In this section, the biaxial strain in the (0001) plane was sought at which the in-plane stress of GaInO3 (P6_3/mmc) reached -3.40 GPa to within 0.60 GPa. The runs were made with PET-OMAD-S in UPET. Only the settings -2, -1, +1 and +2 % were open to calculation.

At +2 %, the first calculation yielded 5.38 GPa.

Because more stretching needs more tensile stress, and the value up to this point was too high, +1 % was taken as the next setting. It yielded 2.88 GPa.

The change had been in the right direction but too small. A run further on, at -2 %, gave -6.87 GPa.

A straight line through the two most recent runs met the target at roughly -0.9 %. Since -1 % was the nearest available setting, it was taken next. It gave -3.24 GPa.

Since the value was within the tolerance, the search concluded, having required four runs in all.